For Mg3ZnO4 (Pm-3m), we seek the shear strain between [001] and [110] at which the minimum direct gap equals 3.33 eV within 0.01 eV, using PBEsol calculations in VASP. For reference, the available settings are 0, +0.75, +1.5 and +2.25 %, and no others.

At 0 %, the first calculation yields 3.36 eV.

A value above the target at the outermost setting leaves settings on one side only. The next, +1.5 %, yields 3.30 eV.

A straight line through the last two runs reaches the target at about +0.75 %. The nearest available setting is +0.75 %, which gives 3.33 eV.

This lies within the tolerance, so the search ends after three runs.

Each run mentioned above is listed here, from first to last.

```
strain (%)  minimum direct gap (eV)
0                              3.36
1.5                            3.30
0.75                           3.33
```